Using VASP 6.6.1 with r2SCAN, we determined which share of As replaced by Sb brings the bulk modulus of AlAs (zinc blende) to 77.01 GPa, allowing a deviation of 1.00 GPa. Runs are available at 0, 25, 50, 75 and 100 % and at no other settings.

Starting at 25 %, we obtain 69.89 GPa.

The value falls short of the target. To establish the direction of change, we ran a second calculation at 50 %, which yields 64.52 GPa.

This moves away from the target. Going in the opposite direction to 0 % yields 76.63 GPa.

This lies within the tolerance, and the search ends here.